Matching a wanted formation energy within crystals of four elements

The aim is to find, among 9 crystals of four elements, a crystal with a formation energy of -0.8051 eV/atom, accepted within 0.0700 eV/atom. Each candidate is calculated separately with HSE06, using VASP. Before the search begins, the mean nearest-neighbour distance of each candidate is taken from earlier calculations and listed in the table that follows.

```
candidate    structure  mean nearest-neighbour distance (Å)
ZnAlAsSe           R3m                               2.4390
Al3GaAg4S8          C2                               2.3390
Cd2SnPbP4          I-4                               2.5452
Al4GaSb2As3      I-4m2                               2.5267
Cu2SiSeS2         Imm2                               2.2055
Zn4Si3SnP8          C2                               2.2942
Ba2ZrTiO6        Fm-3m                               2.1736
GaInCdTe4          I-4                               2.6964
Mg4ZnSnO6        P-3m1                               2.1470
```

The choice of candidates is guided by earlier results for crystals of four elements: there, a larger mean nearest-neighbour distance mostly comes with a higher formation energy.

The search begins with GaInCdTe4, which gives -0.4982 eV/atom.

Since the value is too high, a candidate with a smaller mean nearest-neighbour distance is chosen next. This is Cd2SnPbP4, whose mean nearest-neighbour distance is 2.5452 Å, and its result is -0.0460 eV/atom.

The result for Cd2SnPbP4 moved away from the target, against the rule of thumb, so the mean nearest-neighbour distance is not all that decides the outcome. The search continues. Because the value is too high, the search turns to ZnAlAsSe, which has a smaller mean nearest-neighbour distance (2.4390 Å). The calculation gives -0.7515 eV/atom.

This crystal is the one that was looked for, so the search ends here.